This search looks for the share of Sc replaced by Al giving YSc5N6 (P2/m) a volume per atom of 9.590 Å³, with a tolerance of 0.100 Å³. Each run is a PBE calculation in VASP. Runs can only be done at 0, 40, 60, 80 and 100 %. Nothing in between is available.

At 80 % the calculation returns 10.758 Å³. As the value is too high and a single run gives no direction, the next run is at 60 %. It comes out at 11.122 Å³. The change was in the wrong direction, so 100 %, on the opposite side, is tried next. It gives 9.570 Å³. That is within the tolerance of the target, so the search stops here after three runs.

The runs above are tabulated here in the sequence they were done.

| share replaced (%) | volume per atom (Å³) |
|---|---|
| 80 | 10.758 |
| 60 | 11.122 |
| 100 | 9.570 |